Target: in-plane stress of HfMoN2 (P-6m2) equal to 9.3 GPa ± 1.0 GPa, varying the biaxial strain in the (0001) plane. Method: PBEsol, run in the unnamed code. Calculations are available only at the following settings: -2, -1, +1 and +2 %.

Starting at −2 %, the result is −10.2 GPa. The setting +1 % is chosen next, since the value so far is too low and more stretching needs more tensile stress. The calculation at +1 % gives 5.1 GPa. Assuming a straight line through the last two results, the target lies near +1.8 %. The run is made at the closest available setting, +2 %, and gives 9.9 GPa. The deviation from 9.3 GPa is within the tolerance. The search is complete after three runs.